# Which of the crystals of space group P1 has the wanted band gap

Calculations with PBEsol+D3 in GPAW, done one candidate at a time, were used to find which of 10 crystals of space group P1 has a band gap of 1.301 eV, within 0.090 eV. All calculations use structures relaxed previously with PBEsol.

Mean atomic mass is available for all candidates beforehand:

```
candidate,mean atomic mass (u)
SiSeS,46
SiSnSe2S2,61
SnSeS,77
TeH2O3,30
Al2Ga4As3P3,54
ZnHg5Te6,153
SiSn3Se4S4,69
Si3SnSe4S4,54
CdHg5Te6,157
ZnCdHg10Te12,155
```

In crystals of space group P1, the mean atomic mass and band gap have mostly moved in opposite directions in earlier results: a higher mean atomic mass, a smaller band gap. That is used to pick the next candidate.

Starting with ZnCdHg10Te12, the band gap comes out as 0.346 eV.

Too low, so next a crystal with a lower mean atomic mass: SnSeS (77 u), which gives 1.365 eV.

That is close enough to 1.301 eV to be within the tolerance, so this crystal is the one sought.